Screening crystals of the Cu3Au type for a specified Young's modulus

Which of 12 crystals of the Cu3Au type has a Young's modulus of 26.6 GPa, within 4.0 GPa? The Young's modulus is calculated with PET-OMAD-S in UPET, one candidate at a time.

Earlier calculations provide the volume per atom listed below for each candidate.

```
candidate  volume per atom (Å³)
Ag3Sn                    18.167
LuIn3                    23.225
Al3In                    18.623
Sn3Pb                    27.316
LiGa3                    15.863
LaPb3                    29.504
LuAl3                    17.937
ScIn3                    21.993
SrLa3                    37.394
LiIn3                    22.375
LaBi3                    30.546
CuPt3                    14.153
```

Among crystals of the Cu3Au type, those with a larger volume per atom have mostly had a lower Young's modulus in earlier results, and the search uses this. Ag3Sn is calculated first and gives 64.5 GPa. The value lies above the target, so LuIn3 is chosen for its larger volume per atom, 23.225 Å³. It yields 53.3 GPa. The last two results, joined by a straight line, suggest a volume per atom of about 35.283 Å³. The nearest candidate still available is SrLa3 at 37.394 Å³. It gives 19.9 GPa. The value falls short of the target, so the next candidate has a smaller volume per atom. LaPb3, at 29.504 Å³, gives 24.5 GPa. The result is within the tolerance. This crystal is the one sought, found after four runs.